Using PBE+D3(BJ) in VASP, I calculate the interlayer binding energy of 14 sheets that contain tellurium one at a time until one gives 0.60 J/m² within 0.01 J/m².

I list below the layer spacing of each candidate, as known from earlier calculations.

```
candidate,form,layer spacing (Å)
BiSbTe3,"turned 180°, Te over Bi",10.292
Pt2TeSe,"turned 180°, Se over Te",6.731
WTeSe,"parallel, Te over W",6.687
Bi2Te3,"turned 180°, Te over a deeper Te",10.357
WTeS,"parallel, S over W",6.432
Bi2TeSe2,"turned 180°, Se over Te",9.881
HfTeS,"parallel, S over Te",7.102
ZrTeSe,"turned 180°, Se over Zr",6.460
SbAsTeSe2,"parallel, Se over Se",10.433
In2Te3,"parallel, Te over Te",10.767
HfTe2,"turned 180°, Te over Hf",6.758
BiSbTe2Se,"turned 180°, Te over Sb",10.052
ZrTe2,"parallel, Te over Zr",6.887
GaTe,"turned 180°, Te over Ga",8.368
```

I chose candidates with this in mind: among sheets that contain tellurium, earlier results show that the interlayer binding energy is mostly lower where the layer spacing is larger. The first candidate is HfTeS, with an interlayer binding energy of 0.28 J/m². To bring the value up, I pick WTeS, with a smaller layer spacing (6.432 Å), and get 0.60 J/m². This is the crystal I was looking for.